**Finding the volume per atom that gives Zn (bcc) a chosen pressure**

Target: a pressure of -2.5 GPa ± 0.2 GPa for Zn (bcc). Setting varied: volume per atom. Method: BLYP, run in VASP 6.6.1. Only the settings 15.301, 17.412, 18.778 and 19.473 Å³ are available for runs.

First run: 17.412 Å³, giving 0.2 GPa. So far the value is too high, and a smaller volume means a higher pressure. Hence the next run uses 19.473 Å³. Result: -2.4 GPa. The result is close enough to -2.5 GPa, and the search is complete after two runs.